For 10 crystals of space group Cc that contain nitrogen I look for a band gap of 2.26 eV, allowing 0.10 eV. The band gap is calculated in VASP 6.6.1 with PBEsol, one candidate after another. Earlier calculations give the following values of formation energy for the candidates.

| candidate | formation energy (eV/atom) |
|---|---|
| Zn3AlGaN4 | -0.37 |
| ZrSi3Ge2N8 | -0.89 |
| HfSi3Ge2N8 | -0.92 |
| RuWN2 | -0.04 |
| HfSi2N4 | -1.28 |
| TiSiN2O | -1.80 |
| ZrSiN2O | -1.90 |
| WMoN2 | -0.53 |
| HfSiN2O | -1.95 |
| Hf2SiN4 | -1.50 |

In earlier results for crystals of space group Cc that contain nitrogen, crystals with a higher formation energy mostly had a smaller band gap. I rely on this when picking the next candidate. A first calculation, for HfSi2N4, gives a band gap of 1.86 eV. To bring the value up I take Hf2SiN4, whose formation energy of -1.50 eV/atom is lower. It yields 2.22 eV. This crystal fits 2.26 eV, and it ends the search after two runs.